The aim was to find the strain along [010] under uniaxial stress at which the transverse strain of TaNbAsP (Cm) reached 0.33 %, within 0.05 %. Calculations with PBEsol in VASP were used to answer this. The workflow allowed runs at -1.5, -0.75, +0.75 and +1.5 % and at no other settings.

Starting at +1.5 %, the calculated value was -0.49 %. The run left the value too low. As a crystal that is stretched in one direction usually shrinks across it, the setting was moved to +0.75 %, and the result was -0.25 %.

A straight line through the last two runs reached the target at about -1.06 %. The nearest setting available was -0.75 %, which gave 0.24 %. The direction was right but the distance too short, so -1.5 % was tried next and gave 0.49 %. The search ended without a setting that met the tolerance. The target of 0.33 % lay between the results for the neighbouring settings -1.5 % and -0.75 %, but neither was close enough. The closer of the two was -0.75 %, with 0.24 %. A straight line between the two results reached the target at about -1.02 %.